The task is to find which of 9 crystals that contain mercury has a formation energy of -0.3798 eV/atom, within 0.0090 eV/atom. The formation energy is calculated for one candidate at a time, with PBEsol in the unnamed code.

The mean atomic mass of every candidate is already known. It is listed below.

| candidate | mean atomic mass (u) |
|---|---|
| HgSnPb2Te4 (P2/m) | 155.51 |
| MgZnHgTe3 (Cm) | 112.18 |
| HgSnPb2Te4 (P4/mmm) | 155.51 |
| HgZnTe2 (P6_3mc) | 130.29 |
| HgCdSe2 (Cm) | 117.74 |
| Zn2Hg2TeSe2S (R3m) | 106.19 |
| Mg2CdHg3O6 (C2/m) | 71.57 |
| ZnCdHgSe3 (Imm2) | 102.55 |
| ZnCd3HgTe5 (Cm) | 124.12 |

Earlier results cover crystals that contain mercury. In them, a higher formation energy usually accompanies a higher mean atomic mass. That trend guides which candidate comes next.

HgSnPb2Te4 (P4/mmm) is calculated first. Its formation energy is -0.2473 eV/atom. Too high. The next pick is HgZnTe2, whose mean atomic mass is lower, at 130.29 u. The result is -0.2505 eV/atom. The result is too high. Next comes HgCdSe2, with a lower mean atomic mass of 117.74 u. Its value is -0.3817 eV/atom. This is the crystal sought. The search is complete.